Screening crystals of space group Pmm2 for a target mean nearest-neighbour distance

One candidate at a time, the mean nearest-neighbour distance is calculated with LDA in GPAW 26.7.0 until one of 14 crystals of space group Pmm2 gives 2.538 Å within 0.020 Å.

The mean atomic mass is already known for each candidate:

```
candidate   mean atomic mass (u)
SiGe2Pb                    95.14
Li3ZnPt3Ge                 93.01
TaMoCN                     75.73
Si2GeSn                    61.88
Cu3Ag3Sb2                  94.72
Al4As3P                    45.46
TiVGe2                     61.02
Ge3SnPb4                  145.67
AgIrWMo                   144.97
GaInBiP                   106.12
B4SbAsP2                   37.73
In2Cu3Ag3                  92.99
Co2CuAg                    72.32
GaTlAsP                    95.00
```

Among crystals of space group Pmm2, those with a higher mean atomic mass have mostly had a larger mean nearest-neighbour distance in earlier results. The choice follows this trend.

Run 1: Ge3SnPb4. Result 2.694 Å.

Since the value is above the target, GaInBiP follows, with its lower mean atomic mass of 106.12 u. It gives 2.526 Å.

With 2.526 Å, GaInBiP meets the target. Runs made: two runs.